The search covers 14 films with (001) faces, with an ionisation energy of 5.92 eV, within 0.10 eV, as the aim. One candidate at a time is calculated with HSE06@PBE in GPAW 26.7.0. Before these calculations, the structures were relaxed with PBE. Earlier calculations supply the band gap of the candidates, which the table below collects.

| candidate | crystal structure | film | band gap (eV) |
|---|---|---|---|
| Mg2TeS(001) | – | 12 Å, S at the surface | 1.80 |
| Hf2S3O(001) | P2_1 | 13.1 Å | 2.50 |
| MgO(001) | rock salt | 12.8 Å | 5.12 |
| Si2Ge(001) | C2/c | 12.9 Å, H-capped | 1.26 |
| KSbSe2(001) | P2/c | 12.5 Å | 1.68 |
| HfO2(001) | P2_1/c | 10.5 Å | 6.10 |
| NaBr(001) | rock salt | 15.1 Å | 5.26 |
| CdAs(001) | Pbca | 4.1 Å | 1.57 |
| SiO2(001) | P4_2/mnm | 4.0 Å | 3.82 |
| HfSiO4(001) | P2_1/c | 5.0 Å | 5.05 |
| KSClO3(001) | – | 7 Å, S at the surface | 3.58 |
| AgBr(001) | rock salt | 8.8 Å | 2.21 |
| Si(001) | Cmcm | 12.8 Å, H-capped | 1.15 |
| SrMoO4(001) | I4_1/a | 9.1 Å | 5.51 |

The choice is guided by earlier results for films with (001) faces, in which the ionisation energy is mostly higher where the band gap is larger. Starting with CdAs(001), the result is 4.98 eV. Since the result is too low, Hf2S3O(001) is taken next, with its larger band gap of 2.50 eV. It gives 5.95 eV. The crystal sought is thus found, its value meeting the target of 5.92 eV within the tolerance.